# Matching a target change in volume per atom within a set of bismuth-doped crystals that contain arsenic

Among 9 bismuth-doped crystals that contain arsenic, one with a change in volume per atom of 2.044 % ± 0.070 % is sought. Each candidate is calculated in turn, using PBEsol in GPAW. For each candidate, the distance to the site's neighbours is already available from earlier calculations. Values are listed below.

\begin{tabular}{lrrr}
\hline
candidate & crystal structure & defect & mean distance to neighbours (Å) \\
\hline
Li2Mg3As2Se & P4/mmm & Bi-doped, cell of 32 atoms & 2.80 \\
Al2AsP & R3m & Bi-doped, cell of 52 atoms & 2.64 \\
AlGa2As3 & Imm2 & Bi-doped, −1\% biaxial strain in the (001) plane, cell of 30 atoms & 2.64 \\
CdSnAs2 & I-42d & Bi-doped, cell of 32 atoms & 2.77 \\
GaAs & zinc blende & Bi-doped, cell of 32 atoms & 2.65 \\
B5Sb2AsP2 & R3m & Bi-doped, cell of 30 atoms & 2.26 \\
CdAs2 & I4\_122 & Bi-doped, cell of 24 atoms & 2.82 \\
GaAlAs2 & Cm & Bi-doped, −0.8\% biaxial strain in the (100) plane, cell of 32 atoms & 2.62 \\
As3P & R-3m & Bi-doped, cell of 32 atoms & 2.75 \\
\hline
\end{tabular}

For bismuth-doped crystals that contain arsenic, earlier results indicate that distances to the site's neighbours and changes in volume per atom mostly rise together. Candidates are chosen accordingly. Starting with Bi-doped Li2Mg3As2Se, the calculation gives 2.796 %. A candidate with a smaller distance to the site's neighbours should bring the value down. The next one is Bi-doped GaAlAs2, whose distance to the site's neighbours is 2.62 Å, and it gives 0.996 %. The last two results, joined by a straight line, place the target near a distance to the site's neighbours of 2.72 Å. Bi-doped As3P, with 2.75 Å, is closest of those left. Result: 2.861 %. A straight line through the last two results puts the target at a distance to the site's neighbours of about 2.69 Å. Nearest among those left: Bi-doped GaAs (2.65 Å), giving 2.011 %. This is the crystal that was sought. The search ends.